**Volume per atom of K5AgSe3 (P-62m) as a function of biaxial strain in the (0001) plane**

The aim here is to find the biaxial strain in the (0001) plane at which K5AgSe3 (P-62m) has a volume per atom of 38.4 Å³, within 0.1 Å³. The volume per atom was calculated with PET-OMat-S in UPET 0.3.1. Only the settings -1.5, -0.75, 0, +0.75 and +1.5 % are accessible in these calculations.

Starting at 0 %, we obtain 37.8 Å³. Our value is too low. We know that stretching a crystal usually gives it more volume, so the next setting to try is +0.75 %, and it yields 38.4 Å³. With this, the target of 38.4 Å³ is met within the tolerance, and the search is finished after two runs.